# Crystals of space group Amm2 with a specified mean nearest-neighbour distance

Which of the 12 crystals of space group Amm2 has a mean nearest-neighbour distance of 2.1859 Å, to within 0.0300 Å? Calculations with PBE in VASP answer this, taking one candidate at a time.

Known mean atomic mass of the candidates:

| candidate | mean atomic mass (u) |
|---|---|
| TiNbAl4 | 41 |
| BaSrCu2O4 | 52 |
| Zr2HfSnO8 | 51 |
| Fe3NiPdPt | 88 |
| Rb6SbPTe8 | 105 |
| GaTlTeSe | 120 |
| TaV2CN2 | 54 |
| La2Al4Ag3Pd3 | 86 |
| Zr3Ru2WSi3 | 83 |
| Li6SbPTe8 | 76 |
| Ba2LaTaO6 | 69 |
| NaLaSn2O6 | 50 |

The choice is guided by earlier results for crystals of space group Amm2, in which a higher mean atomic mass was mostly accompanied by a larger mean nearest-neighbour distance.

The first run, on TaV2CN2, yields 2.1295 Å.

Since the value lies below the target, Ba2LaTaO6 is chosen for its higher mean atomic mass of 69 u. It yields 2.1635 Å.

This crystal is the one sought, and the search ends after two runs.